## Finding the pressure at which Nb2Co7 (C2/m) reaches a target lattice parameter b

The task is set for Nb2Co7 (C2/m). At which pressure does its lattice parameter b come to 7.8801 Å, within 0.0090 Å? Calculations with PET-OMat-S in UPET 0.3.1 are used to answer this. The runs are limited to 0, 5, 10 and 15 GPa.

The starting point is 0 GPa. There, 8.0574 Å is found.
The present value is too high. The side to search is set by a known relation: pressure usually shortens the lattice parameters. Accordingly 5 GPa is used. It yields 7.9876 Å.
By a linear estimate, about 12.7 GPa is needed. This is rounded to 15 GPa. There, 7.8748 Å is obtained.
The result is close enough to 7.8801 Å, and the search is complete.